Calculations with HSE06 in Quantum ESPRESSO 7.5 are used to find out which pressure brings the minimum direct gap of AgPN2 (I-42d) to 4.38 eV, to within 0.02 eV. A separate method, r2SCAN, was used to relax the crystal structures before these calculations were made. Only a fixed set of settings is available for the runs, namely 0, 4, 8, 12 and 16 GPa.

The search starts at 4 GPa, where the result is 4.28 eV.

The result lies below the target, but with only one run it is not clear which way to move. A second run at 8 GPa gives 4.38 eV. This result is close enough to the target of 4.38 eV, and the search stops after two runs.